**Finding a given degree of spin polarisation near the Fermi level within crystals with the Heusler structure**

Target: a degree of spin polarisation near the Fermi level of 100 %, within 3 %. Candidates: 10 crystals with the Heusler structure. Method: PBE in VASP, one candidate per run. The crystal structures were relaxed beforehand with PBEsol. For guidance, the mean atomic mass of each candidate is given here.

<table>
<tr><th>candidate</th><th>mean atomic mass (u)</th></tr>
<tr><td>MnNi2Sb</td><td>73.5</td></tr>
<tr><td>FeRu2Sn</td><td>94.2</td></tr>
<tr><td>MnInNi2</td><td>71.8</td></tr>
<tr><td>MnNi2Sn</td><td>72.8</td></tr>
<tr><td>MnCo2Si</td><td>50.2</td></tr>
<tr><td>MnFe2Si</td><td>48.7</td></tr>
<tr><td>Fe2RuPb</td><td>105.0</td></tr>
<tr><td>CoRu2Sn</td><td>94.9</td></tr>
<tr><td>CrRu2Si</td><td>70.6</td></tr>
<tr><td>MnGaCo2</td><td>60.6</td></tr>
</table>

In earlier results for crystals with the Heusler structure, those with a higher mean atomic mass mostly have a lower degree of spin polarisation near the Fermi level. The choice of candidate follows this trend. First calculated is MnGaCo2: 76 %. This is too low, so the next candidate has a lower mean atomic mass: MnFe2Si, at 48.7 u. It gives 98 %. This is the crystal the search was looking for.